This search looks for the biaxial strain in the (001) plane that brings the density of SnSiO4 (Cmmm) to 5.525 g/cm³ within 0.009 g/cm³. All runs use PBE in VASP. The available settings are 0, +0.8, +1.6 and +2.4 %, and runs at settings in between are not possible.

The search begins at 0 %, which gives 5.710 g/cm³.
So far the result is too high. It is known that stretching a crystal usually lowers its density. Following this, the search moves to +0.8 % and obtains 5.649 g/cm³.
Following a linear estimate from the last two results, the target lies near +2.43 %, so the next run is at +2.4 %. It gives 5.527 g/cm³.
The search is complete after three runs, since the value meets the tolerance.